Which of 12 crystals that contain zinc has a minimum optical phonon frequency of 105.5 cm⁻¹, to within 3.0 cm⁻¹? To answer this, the minimum optical phonon frequency is calculated for one candidate at a time, with r2SCAN in the unnamed code. The table below lists the volume per atom of each candidate, taken from earlier calculations.

```
candidate  structure  volume per atom (Å³)
ZnAlGaO4         R3m                  10.3
Zn3BeTe4       P-43m                  27.0
ScZnGaO4         R3m                  11.3
ZnBeTeSe        Pmm2                  22.6
Zn3HgS4         P3m1                  21.0
ZnSnP2         I-42d                  22.6
MgZnS2           R3m                  21.1
MgZnO2           R3m                  11.8
ZnSnAs2        I-42d                  25.3
ZnS         wurtzite                  19.6
ZnTe        wurtzite                  28.6
ZnSe          P6_3mc                  22.7
```

For crystals that contain zinc, previous results indicate that the minimum optical phonon frequency is mostly lower where the volume per atom is larger. The search makes use of this when choosing the next crystal.

Starting with ZnSnP2, we obtain a minimum optical phonon frequency of 86.2 cm⁻¹.

As the result lies below the target, the next choice is ZnS, with a smaller volume per atom of 19.6 Å³. It gives 71.9 cm⁻¹.

The result for ZnS moved away from the target, against the rule of thumb, so volume per atom is not all that counts. The search goes on. Since the value falls short of the target, the next candidate should have a smaller volume per atom. This is MgZnO2, at 11.8 Å³, which yields 74.6 cm⁻¹.

That is too low, so the next candidate is a crystal with a smaller volume per atom: ZnAlGaO4, whose volume per atom is 10.3 Å³. It gives 107.2 cm⁻¹.

This meets the target: ZnAlGaO4 gives 107.2 cm⁻¹, found after four runs.